The goal is to find the biaxial strain in its plane at which the minimum direct gap for Mo2SeS3 (single layer) comes to 1.562 eV, within 0.010 eV. I ran PBE calculations in Quantum ESPRESSO at several settings. For reference, the setup only allows runs at 0, +0.5, +1 and +2 %.

I started at 0 % and got 1.607 eV.

That first value was too high, and because it came from the setting at the edge of the range, there's just one direction left to try. +0.5 % came next and gave 1.563 eV.

That's within the tolerance, so the search is done.